**Candidates from crystals that contain silicon for a required minimum direct gap**

The task is to pick out, from 13 crystals that contain silicon, a crystal whose minimum direct gap is 3.86 eV within 0.10 eV. Candidates are run one after another with revPBE+D3(BJ) in GPAW 26.7.0. Structures were relaxed beforehand with PBEsol.

Each candidate's mean atomic mass, known beforehand, is listed below.

| candidate | structure | mean atomic mass (u) |
|---|---|---|
| SiGeSn2O8 | P-4m2 | 38.8 |
| Si3Ge2SnN8 | C2 | 32.9 |
| Si3GeO8 | C2/m | 23.7 |
| SiGePb2O8 | P-4m2 | 53.6 |
| ZnSiO3 | Ibam | 28.3 |
| SiGeO4 | P-42_1m | 27.5 |
| Zn4SiSnO8 | C2/m | 38.3 |
| BaSr3Si4N8 | Cm | 39.0 |
| ZnSiO3 | Pnma | 28.3 |
| Si2GeN4 | P2_1/m | 26.4 |
| ZnSiO3 | Cm | 28.3 |
| Cd4SiSnO8 | C2/m | 51.7 |
| ZnSiO3 | R-3 | 28.3 |

For crystals that contain silicon, a higher mean atomic mass has mostly gone with a smaller minimum direct gap in earlier results. This guides the choice here. Run 1: Cd4SiSnO8, with a minimum direct gap of 0.48 eV. Going to a lower mean atomic mass because the value is too low: Si2GeN4, mean atomic mass 26.4 u, result 3.88 eV. This crystal meets the target of 3.86 eV. Search ended after two runs.